The goal is a crystal with a density of 9.8 g/cm³, within 0.2 g/cm³, from a pool of 8 crystals of space group P4/mmm. Calculations with PBEsol, run in GPAW, check the candidates one by one.

For each candidate, the table below gives its mean atomic mass, which is known beforehand.

```
candidate	mean atomic mass (u)
RuSnPb2O6	73
TaFePb2O6	75
MgAl	26
Ti2CoMo	63
CsNaF2	48
Cs2LiAsI6	111
MnZn2Au	96
Ba3Fe2TeO5	66
```

The search is guided by earlier results for crystals of space group P4/mmm, in which a higher mean atomic mass usually came with a higher density. The search starts with Ti2CoMo, whose density turns out to be 7.4 g/cm³. The value is below the target, so the next choice is TaFePb2O6, with a higher mean atomic mass of 75 u, and it gives 9.9 g/cm³. This crystal meets the target, and the search stops here.